**Required biaxial strain in the (001) plane for a target volume per atom in Zn2CdO3 (Cmc2_1)**

This memo tracks a search on Zn2CdO3 (Cmc2_1). The biaxial strain in the (001) plane is varied until the volume per atom is 13.65 Å³ within 0.01 Å³. All runs use PET-OMat-S+D3(BJ) in UPET. The calculations cover 0, +1, +2 and +3 %. No other settings are available.

First run, at +3 %: 13.72 Å³. It is known that stretching a crystal usually gives it more volume. The value is too high, so +2 % is the next setting. It gives 13.65 Å³. The result is close enough to 13.65 Å³. The search ends here, after two runs.